## Locating the target minimum optical phonon frequency in a screen of crystals of three elements

We look for a crystal among 10 crystals of three elements with a minimum optical phonon frequency of 101 cm⁻¹, to within 2 cm⁻¹. Each run covers one candidate, with PET-OMat-S in UPET 0.3.1.

The bulk modulus of each candidate is known from earlier calculations:

```
candidate  structure  bulk modulus (GPa)
CaIr2O6        P-31m                  94
TaAlAs            C2                 137
Ni2CuPt        P-6m2                 193
Al4Cu5Ir        C2/m                 121
Nb3Te5Se          Cm                  61
MnCdTe2        P-3m1                  47
TaCrC2        P4/mmm                 244
VAlC2           R-3m                 231
ZrHf4N5         R-3m                 249
Ta2NbC3         Immm                 307
```

Among crystals of three elements, a higher bulk modulus has mostly gone with a higher minimum optical phonon frequency in earlier results, and the choice follows this.

Starting with CaIr2O6, we obtain a minimum optical phonon frequency of 157 cm⁻¹. Too high. We move to a lower bulk modulus and take MnCdTe2 (47 GPa), which gives 58 cm⁻¹. Linear estimate from the last two results: bulk modulus about 67 GPa. Nearest remaining: Nb3Te5Se, with 61 GPa, giving 68 cm⁻¹. The search has ended without a match. The results so far and the search rule put the wanted bulk modulus between 61 GPa and 94 GPa, but no untried candidate falls in that range. The closest result came from Nb3Te5Se, with 68 cm⁻¹.